Among 9 films with (100) faces, we look for one with a surface energy of 1.19 J/m², within 0.05 J/m². The surface energy is calculated for one candidate at a time with PBEsol+D3(BJ) in SIESTA 5.4.2. Previous calculations have established the mean nearest-neighbour distance of every candidate. These values are collected in the following table.

| candidate | crystal structure | film | mean nearest-neighbour distance (Å) |
|---|---|---|---|
| SbO2(100) | C2/c | 8.7 Å | 2.033 |
| Zn3SeS2(100) | Imm2 | 9.6 Å | 2.314 |
| ZnHgF4(100) | Cmmm | 10.5 Å | 2.076 |
| ZnO(100) | P4_2/mnm | 8.3 Å | 1.893 |
| ZnCdO2(100) | Pmn2_1 | 6.8 Å | 1.983 |
| Si3GeO8(100) | Cmmm | 9.1 Å | 1.753 |
| In2PBr(100) | Pmn2_1 | 8.3 Å | 2.613 |
| Cd2TeSe(100) | Pmn2_1 | 8.9 Å | 2.653 |
| AlIn2Sb3(100) | I-4m2 | 4.6 Å | 2.725 |

Earlier results for films with (100) faces show that those with a larger mean nearest-neighbour distance mostly have a lower surface energy. This trend guides the choice among the candidates.

First in line is ZnHgF4(100), with a result of 0.69 J/m². This is too low, so the next candidate should have a smaller mean nearest-neighbour distance: ZnO(100), with 1.893 Å. It gives 1.17 J/m². The calculation for ZnO(100) gives 1.17 J/m², close enough to 1.19 J/m², and the search ends after two runs.